**Screening crystals of space group R3m by effective hole mass**

We calculate the effective hole mass of 9 crystals of space group R3m with PBE in VASP 6.6.1, one candidate at a time, until one comes within 0.01 mₑ of 0.32 mₑ.

The table below lists the band gap of each candidate, taken from earlier calculations.

```json
[
  {"candidate": "Si2Ge3", "band gap (eV)": 0.444},
  {"candidate": "Zn5SeS4", "band gap (eV)": 1.458},
  {"candidate": "Zn4Te2SeS", "band gap (eV)": 0.377},
  {"candidate": "Zn3Cd2Se2S3", "band gap (eV)": 0.682},
  {"candidate": "Al6InSb7", "band gap (eV)": 0.697},
  {"candidate": "Li2ZnCdP2", "band gap (eV)": 0.885},
  {"candidate": "ScAlSb2", "band gap (eV)": 0.845},
  {"candidate": "MgZn3HgS5", "band gap (eV)": 0.935},
  {"candidate": "Al2Ga2BP5", "band gap (eV)": 0.771}
]
```

Earlier results for crystals of space group R3m show that those with a larger band gap mostly have a larger effective hole mass. This guides which candidate to try next. For MgZn3HgS5, the first candidate, we get 0.48 mₑ. The result is above the target. Next is Si2Ge3, whose band gap is smaller at 0.444 eV, and it comes out at 0.09 mₑ. Below target. Going to a larger band gap, we calculate Li2ZnCdP2 (0.885 eV) and get 0.19 mₑ. This is where the search stops. Judging by the results and the guiding rule, a matching crystal would have a band gap somewhere between 0.885 eV and 0.935 eV. Among the candidates not yet tried, none lies there. The closest result so far is 0.19 mₑ, for Li2ZnCdP2.